This search goes through 13 films with (001) faces to find one with a work function of 4.83 eV within 0.05 eV. The calculations use rev-vdW-DF2 in CP2K, one crystal at a time.

The following table lists the mean nearest-neighbour distance of each candidate, taken from earlier calculations.

```
candidate      crystal structure                     film  mean nearest-neighbour distance (Å)
Zr2HfN3(001)              I4/mmm                   20.6 Å                               2.2441
ScN(001)               rock salt                   13.6 Å                               2.2089
PdSn(001)                   Pnma                   12.6 Å                               2.7151
MoSiGe(001)                    –   8 Å, Ge at the surface                               2.6186
ZrTi2N3(001)                Immm                    9.3 Å                               2.1044
WSi2(001)                 I4/mmm                    3.9 Å                               2.5501
Zr2N(001)                 rutile                    4.9 Å                               2.1339
Ta2NbGe6(001)                  –  14 Å, Ta at the surface                               2.6255
TaNbWGe6(001)                  –   14 Å, W at the surface                               2.6067
Cu4GeSb(001)                   –  12 Å, Ge at the surface                               2.5776
RuGe(001)                  P2_13                    4.9 Å                               2.4214
HgPbS2(001)                    –  12 Å, Hg at the surface                               2.8237
Cu4SbAs(001)                   –  12 Å, As at the surface                               2.5922
```

The choice of candidates is guided by earlier results for films with (001) faces, in which a larger mean nearest-neighbour distance mostly came with a larger work function.

We start with ZrTi2N3(001), which gives 3.65 eV. To bring the value up, we go to a larger mean nearest-neighbour distance. The candidate RuGe(001), at 2.4214 Å, gives 4.88 eV. This crystal is the one sought, and the search ends with two runs in total.